At which strain along [010] under uniaxial stress does the volume per atom of ZrHfN (Cmmm) reach 15.29 Å³, within 0.02 Å³? PBEsol calculations in VASP answer this. No setting other than -2, -1, 0, +1 and +2 % can be run.

At −2 %, the first run yields 15.21 Å³. It is known that stretching a crystal usually gives it more volume. The value so far is too low, so the search continues with −1 %, which yields 15.30 Å³. That result meets the target of 15.29 Å³ within the tolerance. The search stops after two runs. Between the runs, interpolation gives about −1.11 % for a value of exactly 15.29 Å³.